The question is which of 12 crystals of space group Fm-3m has a Debye temperature equal to 425 K to within 10 K. Candidates are calculated one after another with PBEsol, using VASP.

The mean nearest-neighbour distance of each candidate, known from earlier calculations, is listed below.

| candidate | mean nearest-neighbour distance (Å) |
|---|---|
| Cs2TeI6 | 3.19 |
| NaLaTa2O6 | 2.16 |
| Cs2PtCl6 | 2.61 |
| SrHf2CdO6 | 2.21 |
| Cs2PtBr6 | 2.76 |
| Cs2MoCl6 | 2.65 |
| CuPt7 | 2.74 |
| Ba2NaClO6 | 1.99 |
| Ni7Sb | 2.53 |
| LaAl2BiO6 | 2.04 |
| K2SnF6 | 2.21 |
| Cs2PtI6 | 2.97 |

The choice is guided by earlier results for crystals of space group Fm-3m: in these, the Debye temperature is mostly lower where the mean nearest-neighbour distance is larger. The search begins with Ba2NaClO6, which gives 440 K. To lower the result, LaAl2BiO6 is chosen, whose mean nearest-neighbour distance is larger (2.04 Å). Its value is 618 K. For LaAl2BiO6, the deviation from the target increased, against the expected tendency. This shows that mean nearest-neighbour distance is not the only factor. The search proceeds. To lower the result, Ni7Sb is chosen, whose mean nearest-neighbour distance is larger (2.53 Å). Its value is 421 K. The search is complete: the crystal sought has been identified after three runs.